**Finding the biaxial strain in the (010) plane that gives Ni3Ag2PdSn2 (Pm) a chosen density**

PBE calculations in VASP are used to find the biaxial strain in the (010) plane at which the density of Ni3Ag2PdSn2 (Pm) equals 9.657 g/cm³ to within 0.010 g/cm³. Runs are available at -0.75, 0, +0.75 and +1.5 % and at no other settings.

The first run, at 0 %, gives 9.791 g/cm³.

The value obtained so far is too high. Since stretching a crystal usually lowers its density, the next run uses +1.5 %, which gives 9.651 g/cm³. The result is close enough to the target of 9.657 g/cm³, and no further runs are needed.